## Screening of crystals of space group R32 by longitudinal speed of sound

Among 12 crystals of space group R32, a crystal with a longitudinal speed of sound of 6.0 km/s, within 0.1 km/s, is sought. Calculations with PET-OMat-S in UPET are carried out for one candidate after another.

The following table lists the candidates together with their volume per atom, taken from earlier calculations.

| candidate | volume per atom (Å³) |
|---|---|
| Ru5Mo3 | 14.756 |
| Nb5Mo3 | 17.684 |
| Cr3Mo3Pb2 | 16.350 |
| Ti3W5 | 16.367 |
| Ti3Al2Mo3 | 15.830 |
| TaW2N3 | 10.591 |
| Ti3Ta3Al2 | 17.134 |
| Ti3Al2W3 | 15.945 |
| Ag5Sn | 18.762 |
| Ni3SeS | 14.253 |
| Mn2FeTe3 | 21.595 |
| V3S2 | 14.379 |

A trend known from earlier results for crystals of space group R32 was used: a larger volume per atom mostly goes with a lower longitudinal speed of sound.

Cr3Mo3Pb2 is calculated first. A longitudinal speed of sound of 4.0 km/s is obtained.

Since the value is too low, a candidate with a smaller volume per atom is chosen. TaW2N3 (10.591 Å³) gives 6.1 km/s.

The target 6.0 km/s is thereby met, so this crystal was taken as the one looked for.